The aim is to find the thickness of a film with (11-20) faces at which the mean nearest-neighbour distance of AlInP2 (R3m) reaches 2.349 Å within 0.002 Å. Each run uses PET-MAD-S 1.6 in UPET. Only the settings 4, 6, 8 and 10 Å are available for calculation.

Run 1 is at 8 Å and gives 2.386 Å.
The value lies too high. To find which way to go, the next run is at 4 Å, and it gives 2.348 Å.
This result matches the target of 2.349 Å within the tolerance. The search ends here, after two runs.